Band gap of CsAs4F13 (I-4) as a function of biaxial strain in the (001) plane

We look for the biaxial strain in the (001) plane that gives CsAs4F13 (I-4) a band gap of 5.130 eV, to within 0.006 eV. Each run is a PBEsol calculation in GPAW. For this search, the available settings are -3, -2, -1 and 0 %. Values in between cannot be calculated.

First try: 0 %. This gives 5.251 eV.
At the end of the range, the first run gave a value that is too high. That leaves settings on one side only. Next is −1 %, which gives 5.216 eV.
By a straight line through the last two points, the target lies at about −3.5 %. The run at −3 %, the nearest setting, gives 5.134 eV.
That is close enough to 5.130 eV. The search stops after three runs.